Here the task is to find which share of As replaced by P gives GaAs (zinc blende) a Debye temperature of 269 K, within 4 K, and GFN1-xTB calculations in tblite do the work. Keep in mind, though, that runs are possible at 0, 25, 50 and 75 % and nowhere in between.

We start at 75 %, which gives 341 K. The first run lay at the limit of the available settings, and its value is too high. Of the settings left, 50 % is taken next. The result is 316 K. The linear estimate from the last two runs is about 3 %. We take 0 %, as close as we can get, which gives 266 K. This lands close enough to 269 K, so we are done after three runs.